The task is to find the biaxial strain in the (10-10) plane at which MoP (WC type) has a phonon-limited resistivity at 300 K of 15.57 μΩ cm, within 0.30 μΩ cm. Each trial is a PBEsol calculation in the unnamed plane-wave code. Only the settings 0, +1.5, +3 and +4.5 % can be computed. Intermediate values are not available.

Starting at 0 %, the result is 10.19 μΩ cm. With the first run made at a limit of the range and its value too low, settings on only one side are left for consideration. +1.5 % is selected next. The result is 11.18 μΩ cm. Not far enough yet, although the direction is right. A run further on, at +3 %, returns 12.84 μΩ cm. A straight line through the last two runs reaches the target at about +5.5 %. The nearest available setting is +4.5 %, which gives 15.59 μΩ cm. This is within the tolerance, so the search stops here.